### Matching a wanted formation energy within crystals that contain copper

Among 12 crystals that contain copper, one is sought whose formation energy is -1.4587 eV/atom within 0.0700 eV/atom. Calculations with SevenNet-0 in SevenNet are run on one candidate after another. The table below gives the mean atomic mass of each candidate, which is known beforehand.

```
candidate,structure,mean atomic mass (u)
GaInCuAgO4,P3m1,52.49
Al8CuPtIr2,C222,71.58
AlCu3,P-3m1,54.41
Cu4SiSnO8,C2/m,37.78
KYCuO3,Imm2,39.92
Fe2Co5Cu3,P3m1,59.70
MgZn2CuO4,P-42m,35.33
Mn2NiCuBiSb,P-4m2,93.81
AlGaCu2O4,P2/m,35.97
CuAsF4,R-3m,35.74
Al5CuAg,P-6m2,43.76
Ni2Cu3Ir,P3m1,83.37
```

Among crystals that contain copper, a higher mean atomic mass has mostly gone with a higher formation energy in earlier results. That guides the choice here.

1. The first candidate is Cu4SiSnO8. Its formation energy comes out at -1.1605 eV/atom.
2. The last result sits above the target. Next comes MgZn2CuO4, with its lower mean atomic mass of 35.33 u, and it gives -1.4629 eV/atom.

That fits the target of -1.4587 eV/atom. The crystal is found after two runs.